The aim here is to find the pressure that gives CuSbI2Cl2 (P3m1) a density of 5.575 g/cm³, within 0.020 g/cm³. All runs use PBE+D3(BJ), in Quantum ESPRESSO. The calculations cover only the settings 0, 1, 2 and 3 GPa.

The search starts at 0 GPa. This gives 5.083 g/cm³. The next run uses 2 GPa and gives 5.424 g/cm³. This choice follows from the last result, which was too low, and from the fact that pressure raises the density.

By a linear estimate from the last two runs, the target lies at about 2.9 GPa. The next run is at 3 GPa, the closest setting. It gives 5.572 g/cm³. This lies close enough to the target of 5.575 g/cm³. The search stops after three runs.